# Search over biaxial strain in the (001) plane for the mean nearest-neighbour distance of V2CrInO8 (C2/m)

Search over biaxial strain in the (001) plane for V2CrInO8 (C2/m). Target mean nearest-neighbour distance: 1.7655 Å ± 0.0005 Å. Method PBEsol, program VASP. We can compute at -3, -2, -1 and 0 %, and at no setting in between.

Starting at -1 %: 1.7620 Å. Current result: too low. Because stretching a crystal usually moves its atoms apart, 0 % is the setting to try next. The run gives 1.7657 Å. This result is close enough to 1.7655 Å, and the search ends. Interpolated setting for exactly 1.7655 Å: about -0.05 %.